At which biaxial strain in the (001) plane does the density of TiO2 (C2/m) come to 3.550 g/cm³, within 0.005 g/cm³? This is determined with PET-OMat-S in UPET. Calculations are available only at 0, +0.8, +1.6 and +2.4 %.

The first run, at 0 %, gives 3.615 g/cm³. As stretching a crystal usually lowers its density and the result so far is too high, the search moves to +0.8 %, giving 3.582 g/cm³. A straight line through the last two runs reaches the target at about +1.58 %. The nearest available setting, +1.6 %, gives 3.547 g/cm³. This lies within tolerance, so the search stops after three runs.